We search for the share of Sc replaced by Lu that brings the density of YSc3O6 (R3) to 7.711 g/cm³ ± 0.300 g/cm³. All runs use PBEsol in CP2K 2026.2. Only the settings 0, 33.3, 66.7 and 100 % can be used.

At 33.3 %, the first run gives 5.677 g/cm³.
This is too low. One run does not show which way to go, so a second run is made at 0 %. It gives 4.242 g/cm³.
A linear estimate from the last two runs puts the target near 81 %. We run at 66.7 %, the closest setting, and get 6.877 g/cm³.
From a straight line through the last two points, the target lies at about 88 %. The run at 100 % gives 8.204 g/cm³.
The target of 7.711 g/cm³ lies between the results for 66.7 % and 100 %, which are neighbouring settings. Neither result is within the tolerance. The closest is 100 %, with 8.204 g/cm³. A straight line between the two results reaches the target at about 88 %.

All runs described above are listed here in order.

| share replaced (%) | density (g/cm³) |
|---|---|
| 33.3 | 5.677 |
| 0 | 4.242 |
| 66.7 | 6.877 |
| 100 | 8.204 |